**Finding a crystal with a set substitution energy among tantalum-doped crystals that contain nitrogen**

Our task is to find, among 12 tantalum-doped crystals that contain nitrogen, a crystal whose substitution energy is 1.4 eV, within 0.1 eV. Each candidate is calculated in turn with PBEsol, using the unnamed code. Earlier calculations have already provided the change in volume per atom for all candidates. They are collected in the following table.

```json
[
  {"candidate": "BaHfN2", "crystal structure": "P4/nmm", "defect": "Ta-doped, cell of 32 atoms", "change in volume (%)": -0.805},
  {"candidate": "Zr3NbC2N2", "crystal structure": "R-3m", "defect": "Ta-doped, cell of 32 atoms", "change in volume (%)": -0.063},
  {"candidate": "Zr3Hf2NbN6", "crystal structure": "P3m1", "defect": "Ta-doped, cell of 48 atoms", "change in volume (%)": -0.024},
  {"candidate": "Nb4N3", "crystal structure": "I4/mmm", "defect": "Ta-doped, cell of 35 atoms", "change in volume (%)": -0.013},
  {"candidate": "YNbN2", "crystal structure": "P6_3/mmc", "defect": "Ta-doped, cell of 32 atoms", "change in volume (%)": -0.064},
  {"candidate": "Hf2Ti2NbN5", "crystal structure": "R3m", "defect": "Ta-doped, cell of 40 atoms", "change in volume (%)": -0.013},
  {"candidate": "Hf4TiC2N3", "crystal structure": "R3m", "defect": "Ta-doped, cell of 30 atoms", "change in volume (%)": -0.883},
  {"candidate": "NbN", "crystal structure": "WC type", "defect": "Ta-doped, cell of 36 atoms", "change in volume (%)": -0.013},
  {"candidate": "HfNbCN", "crystal structure": "R3m", "defect": "Ta-doped, cell of 28 atoms", "change in volume (%)": -0.041},
  {"candidate": "WN", "crystal structure": "wurtzite", "defect": "Ta-doped, cell of 36 atoms", "change in volume (%)": 0.598},
  {"candidate": "Zr2Ti3N5", "crystal structure": "R-3m", "defect": "Ta-doped, cell of 40 atoms", "change in volume (%)": -0.682},
  {"candidate": "PaN", "crystal structure": "rock salt", "defect": "Ta-doped, cell of 54 atoms", "change in volume (%)": -1.315}
]
```

To choose the next candidate, we use a trend seen in earlier results for tantalum-doped crystals that contain nitrogen: where the change in volume per atom is larger, the substitution energy is mostly lower. Our first candidate, Ta-doped Nb4N3, has a substitution energy of 0.1 eV. Since we are below the target, we choose a crystal with a smaller change in volume per atom. Ta-doped Hf4TiC2N3, at −0.883 %, gives 0.4 eV. We fall short of the target, so the next candidate is Ta-doped PaN, with a smaller change in volume per atom of −1.315 %. Its result is 1.4 eV. This crystal meets the requirement, which completes the search.